### Ta6SiGe (Pm-3): volume per atom against biaxial strain in the (110) plane

Question: at which biaxial strain in the (110) plane does the volume per atom of Ta6SiGe (Pm-3) reach 17.237 Å³, within 0.010 Å³? Calculations with SevenNet-0 in SevenNet 0.13.0 answer it. We can run at -1, -0.5, 0, +0.5 and +1 % only.

A first run at -1 % yields 16.949 Å³. Stretching a crystal usually gives it more volume. With the current value too low, the next setting is -0.5 %, which yields 17.021 Å³. Drawing a straight line through the last two results puts the target near +1.00 %. The closest available setting is +1 %, which gives 17.242 Å³. The target, 17.237 Å³, is reached within tolerance, so the search ends here after three runs.